At which pressure does the density of NbNO (I4_1md) reach 5.325 g/cm³, within 0.020 g/cm³? We answer this with PBE calculations in VASP 6.6.1. The available settings are 0, 4, 8 and 16 GPa, and no others can be used for a run.

We begin with 0 GPa, which gives 5.085 g/cm³.
At this point the value is too low. Recall that pressure raises the density. Following this, we move to 4 GPa, which gives 5.204 g/cm³.
The linear estimate from the two latest results is about 8.1 GPa. The closest setting to that is 8 GPa, which gives 5.317 g/cm³.
With this, we are within the tolerance of the target, and no further runs are needed.